### Searching among crystals of space group R3m for a chosen net spin moment per atom

Among 8 crystals of space group R3m, the search is for a crystal with a net spin moment per atom of 0.644 μB, allowing 0.040 μB. Each candidate's net spin moment per atom is computed in turn with LDA in VASP. The crystal structures used here had previously been relaxed with PBEsol.

The table below lists the candidates together with their density of states near the Fermi level, as obtained in earlier calculations.

| candidate | DOS within 0.2 eV of the Fermi level (states/eV per atom) |
|---|---|
| ZrVSiC | 0.8 |
| HfVSiC | 0.8 |
| Hf2CoNiSi2 | 1.4 |
| CrCdTe2 | 0.5 |
| CoNi2Cu2 | 1.0 |
| MnZnSeS | 0.6 |
| MnHgSeS | 0.5 |
| NiCu3Pt | 0.8 |

Previous results for crystals of space group R3m reveal that the density of states near the Fermi level and the net spin moment per atom tend to move in opposite directions, those with a higher density of states near the Fermi level mostly having a smaller net spin moment per atom. This helps to narrow the search. The first calculation, for HfVSiC, yields 0.000 μB. The result falls short of the target, and the search turns to a lower density of states near the Fermi level. The choice is MnHgSeS, at 0.5 states/eV per atom, which yields 0.617 μB. This is the crystal the search was meant to find, and it took two runs to reach it.